The target is a defect formation energy of 11.22 eV, with a tolerance of 0.40 eV, among 12 lanthanum vacancies. Each candidate is calculated separately with SevenNet-l3i5 in SevenNet.

The maximum shift of a host atom of each candidate is already known from earlier calculations:

\begin{tabular}{lrrr}
\hline
candidate & crystal structure & defect & max. shift of a host atom (Å) \\
\hline
LaGa6Pd & P4/mmm & La vacancy, cell of 31 atoms & 0.153 \\
LaNi2Ge2 & I4/mmm & La vacancy, cell of 24 atoms & 0.091 \\
Ba2LaNbO6 & I4/m & La vacancy, cell of 39 atoms & 0.604 \\
La3Al11 & Immm & La vacancy (site 2 of 2), cell of 27 atoms & 0.121 \\
La2O3 & Ia-3 & La vacancy (site 1 of 2), cell of 39 atoms & 0.481 \\
La4InGe4Sn & P4/m & La vacancy, cell of 29 atoms & 0.068 \\
La5YO9 & P3m1 & La vacancy (site 3 of 5), cell of 44 atoms & 1.078 \\
LaAlO3 & R-3c & La vacancy, cell of 39 atoms & 0.175 \\
LaGa3Pd2 & P6/mmm & La vacancy, cell of 35 atoms & 0.076 \\
La4B2N5 & C2/m & La vacancy (10-fold site), cell of 32 atoms & 0.331 \\
La2CuO4 & Cmce & La vacancy, cell of 27 atoms & 0.626 \\
LaTaO4 & C2/c & La vacancy, cell of 23 atoms & 0.744 \\
\hline
\end{tabular}

Earlier results for lanthanum vacancies show that those with a larger maximum shift of a host atom mostly have a higher defect formation energy. That guides the choice of the next candidate.

Starting with the La vacancy in La4B2N5, the calculated defect formation energy is 3.57 eV. Since the value falls short, a candidate with a larger maximum shift of a host atom comes next. That is the La vacancy in La5YO9 (1.078 Å), which gives 11.81 eV. The last result lies above the target. Going to a smaller maximum shift of a host atom, the choice is the La vacancy in LaTaO4 with 0.744 Å, giving 12.33 eV. The result for the La vacancy in LaTaO4 moved away from the target, against the rule of thumb, so the maximum shift of a host atom is not all that matters here. The search goes on. To bring the value down, the next candidate has a smaller maximum shift of a host atom: the La vacancy in Ba2LaNbO6 (0.604 Å). The result is 11.03 eV. This is close enough to 11.22 eV, and the search ends here after four runs.